We are looking for a crystal among 12 films that contain tin whose electron affinity is 4.32 eV, to within 0.07 eV. Each candidate is calculated with r2SCAN in VASP 6.6.1, one after the other.

For each candidate, the mean nearest-neighbour distance is known from previous calculations, as listed below.

```
candidate          crystal structure    film  mean nearest-neighbour distance (Å)
Ge3Sn2C(11-20)                  P3m1   3.9 Å                               2.2265
HfSnO4(010)                   P2_1/c   9.6 Å                               2.0070
GeSnTeSe(11-20)                  R3m  10.5 Å                               2.6769
Ge4SnTe4Se(11-20)                R3m   4.2 Å                               2.7319
ZnSnO3(0001)                     R-3   9.4 Å                               1.9775
ZnSnSb2(110)                   I-42d   4.4 Å                               2.6665
SnPb4S5(010)                    Immm   5.8 Å                               2.6347
KSn2AsBr2(11-20)               P-6m2   8.3 Å                               2.9287
SnSeS(110)                      Imma  10.6 Å                               2.5712
GeSn2Te2Se(11-20)               P3m1   8.5 Å                               2.7723
Sn3TeSe2(11-20)                P-3m1   4.4 Å                               2.7850
Ge2SnTe2Se(11-20)               P3m1   8.4 Å                               2.7158
```

For films that contain tin, previous results suggest that the mean nearest-neighbour distance and the electron affinity tend to move in opposite directions: a larger mean nearest-neighbour distance mostly means a smaller electron affinity. The search makes use of this.

For the first candidate, GeSnTeSe(11-20), the result is 4.10 eV. That is too low, so the next candidate should have a smaller mean nearest-neighbour distance. We chose SnSeS(110), whose mean nearest-neighbour distance is 2.5712 Å, and it gives 5.20 eV. A straight line through the last two results puts the target at a mean nearest-neighbour distance of about 2.6558 Å. Of the remaining candidates, ZnSnSb2(110) (2.6665 Å) comes nearest, and it gives 4.31 eV. With this value inside the tolerance, the search is complete and this crystal is the answer.